The target is a mean nearest-neighbour distance of 2.3904 Å for Si7Ge5 (P3m1), within 0.0007 Å, and the setting to be found is the strain along [1-100] under uniaxial stress. All runs use PBEsol in GPAW. Runs are possible at -2, -1, 0, +1 and +2 % and at no other setting.

The first run, at 0 %, gives 2.3880 Å. The value so far is too low. Since stretching a crystal usually moves its atoms apart, the next run moves to +2 %, which gives 2.3919 Å. The straight line through the last two points crosses the target at about +1.2 %. Running at +1 %, the closest available setting, gives 2.3902 Å. That result is close enough to 2.3904 Å, and the search stops.

All of the runs described above appear in the table below, listed in order of execution.

<table>
<tr><th>strain (%)</th><th>mean nearest-neighbour distance (Å)</th></tr>
<tr><td>0</td><td>2.3880</td></tr>
<tr><td>2</td><td>2.3919</td></tr>
<tr><td>1</td><td>2.3902</td></tr>
</table>